# Finding a crystal with a given density among crystals that contain magnesium

The search covers 10 crystals that contain magnesium, with the goal of a density of 3.475 g/cm³ within 0.070 g/cm³. One candidate at a time is calculated with PBE, run in SIESTA. Each candidate's mean atomic mass, which is already available, is given in the table below.

| candidate | mean atomic mass (u) |
|---|---|
| MgZn2Hg (Heusler) | 88.91 |
| CaMgO4 (P2_1/c) | 21.40 |
| MgZnO2 (Cm) | 30.42 |
| Mg4SiSn3As8 (P3m1) | 67.55 |
| MgZnSiO4 (Imma) | 25.97 |
| Mg3GaAs (Pm-3m) | 43.51 |
| Sr3MgO4 (Pm-3m) | 43.90 |
| Mg3As2 (P-3m1) | 44.55 |
| SrCaMg2O8 (P-1) | 25.36 |
| LiMg (P-3m1) | 15.62 |

The search is guided by a trend seen in earlier results for crystals that contain magnesium, where a higher mean atomic mass mostly comes with a higher density. We begin with CaMgO4, for which the calculation gives 3.067 g/cm³. To raise the value toward the target, we move to a higher mean atomic mass with MgZnSiO4, whose mean atomic mass is 25.97 u. Its result is 4.357 g/cm³. Joining the last two results with a straight line points to a mean atomic mass of about 22.85 u. Among those still untried, SrCaMg2O8 (25.36 u) is nearest, and its result is 3.490 g/cm³. That value is close enough to the target of 3.475 g/cm³, so this crystal is the one sought.